# Finding the strain along [001] under uniaxial stress that gives ZrMoC2 (P4/mmm) a chosen volume per atom

The strain along [001] under uniaxial stress is varied for ZrMoC2 (P4/mmm). The aim is a volume per atom of 11.47 Å³, with a tolerance of 0.01 Å³. VASP computes each run with PBEsol. The available settings are 0, +0.75, +1.5 and +2.25 %. No others can be used.

At 0 %, the first run yields 11.30 Å³. The value so far is too low. We know that stretching a crystal usually gives it more volume. The next setting is therefore +0.75 %. It gives 11.35 Å³.

A linear estimate puts the target at about +2.55 %. The closest setting we can use is +2.25 %. This yields 11.47 Å³. The result is close enough to 11.47 Å³. No further run is needed.